**Searching among films with (11-20) faces for a given surface energy**

Among 9 films with (11-20) faces, we look for one with a surface energy of 0.5 J/m², within 0.1 J/m². The surface energy is calculated with PBE in the unnamed plane-wave code for one candidate after another.

The mean nearest-neighbour distance of each candidate is known from earlier calculations and is listed below.

```
candidate      crystal structure    film  mean nearest-neighbour distance (Å)
Cs4PBr(11-20)               R-3m  15.6 Å                                 3.49
AlBiO3(11-20)                R3c   8.1 Å                                 1.93
Ta6C2N(11-20)               P312   5.4 Å                                 2.09
ScInO3(11-20)                R3c  10.9 Å                                 2.06
GaAlP2(11-20)                R3m   5.8 Å                                 2.36
BN(11-20)               wurtzite  10.2 Å                                 1.52
AlInO3(11-20)                R3m   6.6 Å                                 1.89
KNaGe7(11-20)               P3m1  12.6 Å                                 2.71
AlN(11-20)              P6_3/mmc   6.6 Å                                 1.88
```

To choose the next candidate, we use a trend seen in earlier results for films with (11-20) faces: where the mean nearest-neighbour distance is larger, the surface energy is mostly lower.

We begin with ScInO3(11-20), for which the calculation gives 1.2 J/m². This is too high, so we turn to a crystal with a larger mean nearest-neighbour distance: GaAlP2(11-20), whose mean nearest-neighbour distance is 2.36 Å. It gives 0.9 J/m². By a straight-line estimate, we want a mean nearest-neighbour distance of about 2.76 Å. The remaining candidate closest to this is KNaGe7(11-20), at 2.71 Å, and it gives 0.2 J/m². After three runs, the search ends without a match. Taken together, the results so far and the rule that guided the search place the wanted crystal at a mean nearest-neighbour distance between 2.36 Å and 2.71 Å, yet none of the untried candidates falls in that range. The closest result was that of KNaGe7(11-20), at 0.2 J/m².